### Control of mean nearest-neighbour distance in ZrSiO4 (I4_1/amd) by biaxial strain in the (001) plane

The objective is a mean nearest-neighbour distance of 1.7195 Å for ZrSiO4 (I4_1/amd), to within 0.0010 Å, by adjusting the biaxial strain in the (001) plane. Each run is a PET-OMat-S calculation in UPET. Calculations are available only at the following settings: -1.5, -0.75, 0, +0.75 and +1.5 %.

At 0 %, the initial run gives 1.7249 Å. The value so far is too high. Since stretching a crystal usually moves its atoms apart, the next run uses -0.75 %, which gives 1.7199 Å. The result agrees with the target of 1.7195 Å within the tolerance, so no further runs are needed.